## The maximum zone-centre phonon frequency without LO shift across crystals that contain silicon: locating a target value

Objective: one of 10 crystals that contain silicon with a maximum zone-centre phonon frequency without LO shift of 1058.4 cm⁻¹, to within 6.0 cm⁻¹. Method: rigid-ion Morse in LAMMPS, one candidate per run. The mean nearest-neighbour distance of the candidates, known from previous calculations, is listed below.

\begin{tabular}{lrr}
\hline
candidate & structure & mean nearest-neighbour distance (Å) \\
\hline
ZrSi2GeO8 & C2/m & 1.8179 \\
SiSn3O8 & P3m1 & 1.7849 \\
TiSiO4 & I4\_1md & 1.8386 \\
Mg2TiSiO6 & Cm & 1.7608 \\
SiGeSn2O8 & P-4m2 & 1.7059 \\
MgSiO3 & R32 & 1.8561 \\
TiSiO4 & Cc & 1.6630 \\
MgSi2GeO7 & C2 & 1.6648 \\
Si3GeO8 & C2 & 1.6061 \\
TiSiO4 & Pmma & 1.6633 \\
\hline
\end{tabular}

Among crystals that contain silicon, previous calculations indicate that those with a larger mean nearest-neighbour distance mostly have a lower maximum zone-centre phonon frequency without LO shift, which is used to select the next candidate. The first calculation, for Si3GeO8, yields 1082.6 cm⁻¹. The next candidate, TiSiO4 (Pmma), has a larger mean nearest-neighbour distance of 1.6633 Å, chosen because the last result was too high. Its result is 1058.5 cm⁻¹. This crystal is therefore identified as the one sought, and no further candidates are examined.